## A screen of sheets that contain aluminium for a chosen ionisation energy

We search 8 sheets that contain aluminium for an ionisation energy of 4.70 eV, within 0.03 eV, and calculate the ionisation energy for one candidate at a time with PBE in CP2K. Earlier calculations supply the band gap for all candidates, and I list them here.

```
candidate  band gap (eV)
ZnAl2Se4            1.02
Al4Se3S             2.00
AlBP2               1.72
AlBAs2              1.31
ZnAl2O4             1.76
ZnAl2S4             1.59
Al3P2N              1.90
AlBN2               3.57
```

To choose the next candidate, I rely on earlier results for sheets that contain aluminium: those with a larger band gap mostly have a higher ionisation energy.

For the first candidate, AlBN2, we obtain 5.36 eV.

With the result above the target, we turn to a smaller band gap. The candidate Al4Se3S has a band gap of 2.00 eV and gives 5.86 eV.

Instead of approaching the target, the result for Al4Se3S moves away from it. So the band gap is only part of the picture, and we carry on. To bring the result down, we look for a crystal with a smaller band gap. ZnAl2Se4, at 1.02 eV, gives 4.70 eV.

The search stops here, after three runs, because this crystal meets the target closely enough.